At which biaxial strain in the (110) plane does InCuSe2 (I-42d) attain a density of 5.41 g/cm³ within 0.01 g/cm³? I address this question with PET-OMat-S in UPET 0.3.1. The settings available to me were 0, +0.8, +1.6 and +2.4 %, and I have no results in between.

A first calculation at 0 % results in 5.51 g/cm³. At this point my result was too high. It is known that stretching a crystal usually lowers its density, so the next setting I chose was +0.8 %, and it yielded 5.45 g/cm³. A straight line through the last two runs reaches the target at about +1.33 %. The nearest available setting is +1.6 %, which gives 5.40 g/cm³. This matches the target of 5.41 g/cm³ within the tolerance, so I stopped the search after three runs.

The following table collects these runs in the order I made them.

```json
[
  {"strain (%)": 0, "density (g/cm³)": 5.51},
  {"strain (%)": 0.8, "density (g/cm³)": 5.45},
  {"strain (%)": 1.6, "density (g/cm³)": 5.40}
]
```